This search fixes the biaxial strain in the plane normal to [001] for which S (P3_221) reaches a width of the top valence band of 0.57 eV, give or take 0.01 eV. Calculations: PBEsol, the unnamed code. We can run the calculations only at -4.45, -1.26, 0 and +0.71 %.

We begin with 0 %, which yields 0.51 eV. That is too low, and one run does not show which way to go. A second run at +0.71 % gives 0.48 eV. From the last two runs a straight line gives roughly −1.42 %. We take −1.26 % as the nearest setting. Result: 0.56 eV. The result falls within the tolerance, and the search ends.